**Search among crystals that contain yttrium for a target band gap**

To identify a crystal with a band gap of 4.17 eV (tolerance 0.20 eV) among 12 crystals that contain yttrium, candidates were calculated sequentially with PBEsol in GPAW.

Values of mean nearest-neighbour distance for each candidate, from earlier calculations, are listed below.

\begin{tabular}{lrr}
\hline
candidate & structure & mean nearest-neighbour distance (Å) \\
\hline
Ca2Y2As2C & P-6m2 & 2.6581 \\
La2YTaO7 & Cmmm & 2.1432 \\
LuYSc2O6 & R3 & 2.1101 \\
Y3CuTeSeS3 & P-6 & 2.4557 \\
LaYMgOs & F-43m & 3.0975 \\
YAu3 & Cu3Au type & 3.0303 \\
Y3SiGeF & P-4m2 & 2.5901 \\
RbYF4 & R-3m & 2.3044 \\
YAlO3 & Pnma & 1.9732 \\
CaY2Se4 & spinel & 2.8049 \\
RbKY2Cd2As4 & Cm & 2.8594 \\
CsYO2 & P6\_3/mmc & 2.4891 \\
\hline
\end{tabular}

In earlier results for crystals that contain yttrium, mean nearest-neighbour distance and band gap mostly change in opposite directions. Candidates are chosen accordingly. For Ca2Y2As2C, the first candidate, the calculated band gap is 0.00 eV. Too low. Moving to a smaller mean nearest-neighbour distance, the next run is YAlO3 (mean nearest-neighbour distance 1.9732 Å), with a result of 5.70 eV. The linear estimate is a mean nearest-neighbour distance of about 2.1570 Å. Among the candidates not yet calculated, La2YTaO7 is closest with 2.1432 Å. It gives 3.16 eV. A straight line through the last two results puts the target at a mean nearest-neighbour distance of about 2.0756 Å. Of the remaining candidates, LuYSc2O6 comes nearest (2.1101 Å), and it gives 4.13 eV. This is the required crystal. The search is complete after four runs.